Search among crystals of space group Pmmm for a given transverse speed of sound

Sought: a crystal, out of 8 crystals of space group Pmmm, whose transverse speed of sound is within 0.05 km/s of 2.43 km/s. Method: PET-OMat-S. Program: UPET 0.3.1. One candidate per run. Values of the volume per atom from earlier calculations are given for each candidate in the table below.

| candidate | volume per atom (Å³) |
|---|---|
| Zr5HfN6 | 12.1 |
| Mn2FePt | 11.9 |
| TaCoIrRu | 14.0 |
| MnFeCoPd | 13.4 |
| FeNi2Pt | 12.4 |
| NiRu3 | 13.1 |
| Cu3Ru | 12.5 |
| NiCuAgSn | 15.4 |

For crystals of space group Pmmm, earlier results indicate that the transverse speed of sound is mostly lower when the volume per atom is larger. This is used to select candidates.

First, Mn2FePt is calculated, giving 3.23 km/s.

Above target, so the next choice is TaCoIrRu, with a larger volume per atom of 14.0 Å³. It yields 3.01 km/s.

Too high. Moving to a larger volume per atom, NiCuAgSn (15.4 Å³) is calculated next and gives 1.91 km/s.

Search ended without a match. From the results obtained and the search rule, the wanted crystal should have a volume per atom between 14.0 Å³ and 15.4 Å³. No untried candidate falls in this interval. Closest result: NiCuAgSn, with 1.91 km/s.